We look for the biaxial strain in the (111) plane at which ZnSe (zinc blende) has a maximum zone-centre phonon frequency without LO shift of 193.81 cm⁻¹. A difference of 0.30 cm⁻¹ is allowed. The runs use PBE in VASP. The available settings are -1, 0, +1 and +2 %. Runs at any other setting are not possible.

We begin with 0 % and obtain 194.63 cm⁻¹.

Too high. With only one point, the direction is unclear. A run at +2 % gives 191.76 cm⁻¹.

A straight line through the last two runs reaches the target at about +0.6 %. The nearest available setting is +1 %. It gives 192.95 cm⁻¹.

So none of the available settings works. The results for the neighbours 0 % and +1 % enclose 193.81 cm⁻¹, yet both lie outside the tolerance. The nearer one is 0 %, with 194.63 cm⁻¹. A straight line through both results reaches 193.81 cm⁻¹ near +0.5 %.